## Selecting from crystals that contain zirconium by mean nearest-neighbour distance

This search covers 15 crystals that contain zirconium and targets a mean nearest-neighbour distance of 1.668 Å within 0.030 Å. The mean nearest-neighbour distance is calculated for each candidate in turn, with r2SCAN in VASP 6.6.1. The candidates and their known mean atomic mass are as follows.

| candidate | structure | mean atomic mass (u) |
|---|---|---|
| ZrTi2VO8 | Cm | 30.49 |
| ZrSi2O6 | C2 | 27.04 |
| ZrPbN2 | P4/nmm | 81.61 |
| ZrPt | Cmcm | 143.15 |
| Zr3HfSe8 | C222 | 90.33 |
| ZrHfH4 | Fd-3m | 45.62 |
| ZrHf2TiN4 | I-4m2 | 69.01 |
| ZrHfNb2S8 | C2/m | 59.33 |
| ZrVN2 | R-3m | 42.55 |
| ZrHfPb2O6 | Amm2 | 78.01 |
| ZrHfGe2O8 | P2 | 45.25 |
| Zr3HfSi2Ge2 | Pm | 81.70 |
| ZrNbO4 | Pmn2_1 | 41.35 |
| Ba2ZrSnO6 | Fm-3m | 58.06 |
| Zr8Al4CN3 | P-3m1 | 55.73 |

In earlier results for crystals that contain zirconium, candidates with a higher mean atomic mass were mostly those with a larger mean nearest-neighbour distance. This informs which one we try next.

The first candidate is ZrHfPb2O6, with a mean nearest-neighbour distance of 2.097 Å. The value is above the target. The next candidate should have a lower mean atomic mass. ZrNbO4 has 41.35 u, and it gives 2.041 Å. The result is above the target. Next is ZrSi2O6, with a lower mean atomic mass of 27.04 u, giving 1.655 Å. That matches the target of 1.668 Å, so this is the crystal sought.